Among 12 crystals that contain sodium, the question is which has a mean nearest-neighbour distance of 2.1495 Å, within 0.0300 Å. To answer it, candidates are calculated in turn with r2SCAN in the unnamed plane-wave code. Before the search begins, the mean atomic mass is already available for every candidate, as shown below.

| candidate | mean atomic mass (u) |
|---|---|
| Na2PdC2 (P-3m1) | 35 |
| NaLiIn4Ag2S8 (C2) | 60 |
| Na4Ag3AuTe2Se2 (Fmm2) | 85 |
| Na2Al2SeS3 (C2) | 34 |
| NaLi2Bi3S6 (C2/m) | 71 |
| NaLi3Nb4O12 (C2) | 30 |
| Na4TiP2O9 (Cmme) | 22 |
| NaLaSn2O6 (P4/mmm) | 50 |
| Na2O (Pn-3m) | 21 |
| NaSnP (P6_3mc) | 58 |
| NaZnP (P4/nmm) | 40 |
| NaCuAg2I4 (P-42m) | 101 |

For crystals that contain sodium, previous results suggest a simple guide: where the mean atomic mass is higher, the mean nearest-neighbour distance is mostly larger as well. The candidates are picked with this in mind.

First calculated is Na4Ag3AuTe2Se2, and the result is 2.8894 Å.

Because this is too high, we try Na2PdC2, which has a lower mean atomic mass (35 u), and obtain 1.9485 Å.

Joining the last two results by a straight line, the target falls at a mean atomic mass of roughly 46 u. Among those left, NaLaSn2O6 with 50 u is nearest, and its result is 2.1723 Å.

That is within the tolerance of the target, and this crystal is the one we wanted.